### Selecting from crystals of space group P2_1/c by maximum zone-centre phonon frequency without LO shift

Among 9 crystals of space group P2_1/c, the aim is a maximum zone-centre phonon frequency without LO shift of 729.6 cm⁻¹ within 10.0 cm⁻¹. Candidates are calculated one after another with PBEsol in Quantum ESPRESSO 7.5. From earlier calculations, the bulk modulus of every candidate is already known, as listed below.

| candidate | bulk modulus (GPa) |
|---|---|
| OsP4 | 180.62 |
| TiO2 | 198.39 |
| HfSe2 | 58.44 |
| ZrO2 | 182.31 |
| CdP4 | 64.78 |
| HfO2 | 198.98 |
| CaMgO4 | 113.06 |
| RuP4 | 165.16 |
| NbAlO4 | 252.92 |

Since earlier results for crystals of space group P2_1/c show a higher maximum zone-centre phonon frequency without LO shift mostly where the bulk modulus is higher, the candidates are chosen with this in mind. A first calculation, for RuP4, yields a maximum zone-centre phonon frequency without LO shift of 514.1 cm⁻¹. For NbAlO4, chosen for its higher bulk modulus of 252.92 GPa after a result that was too low, the calculation gives 730.4 cm⁻¹. The target of 729.6 cm⁻¹ is met within the tolerance by this crystal, and no further candidates are needed.